### Selecting among crystals that contain zirconium by effective electron mass

Among 10 crystals that contain zirconium, we want the one whose effective electron mass lies within 0.020 mₑ of 0.411 mₑ. We calculate the effective electron mass for one candidate at a time with PBEsol, using CP2K. Keep in mind that the geometries come from an earlier relaxation with PBE.

From earlier calculations, the minimum direct gap of each candidate is already known:

| candidate | structure | minimum direct gap (eV) |
|---|---|---|
| BaZrO3 | I4/mcm | 3.00 |
| ZrTiPb2O6 | P4/mmm | 2.13 |
| Zr2Sn3O10 | Cmmm | 2.02 |
| Mg2ZrSiO6 | R3 | 4.66 |
| Ba3ZrSnPbO9 | Amm2 | 1.00 |
| PbZrO3 | I4/m | 2.31 |
| MgZrO3 | I4/mcm | 1.88 |
| ZrSiGeO6 | P2 | 4.53 |
| ZrHf3O8 | Amm2 | 4.42 |
| Zr3HfS8 | Amm2 | 0.88 |

Earlier results for crystals that contain zirconium show that those with a larger minimum direct gap mostly have a larger effective electron mass. We use this to guide the choice of the next candidate.

Run 1: BaZrO3, giving 0.464 mₑ. Too high. We move to a crystal with a smaller minimum direct gap, namely PbZrO3 (2.31 eV), which gives 0.404 mₑ. That meets the requirement, and this crystal is the one the search was after. The search took two runs.